# Using the biaxial strain in the (0001) plane to reach a given in-plane stress for Zn4CdS5 (R3m)

Using LAMMPS 22 Jul 2025 with Stillinger-Weber, we search for the biaxial strain in the (0001) plane at which the in-plane stress of Zn4CdS5 (R3m) equals −1.450 GPa within 0.300 GPa. The runs are restricted to -2.4, -1.2, +1.2 and +2.4 %, and no other settings can be used.

A first run at +2.4 % yields 3.424 GPa. At this stage the value is too high. We know that more stretching needs more tensile stress, so we move to +1.2 % and obtain 1.624 GPa.

A straight line through the last two runs reaches the target at about −0.8 %. The nearest available setting is −1.2 %, which gives −1.348 GPa. As this falls within the tolerance, we stop the search, having made three runs in total.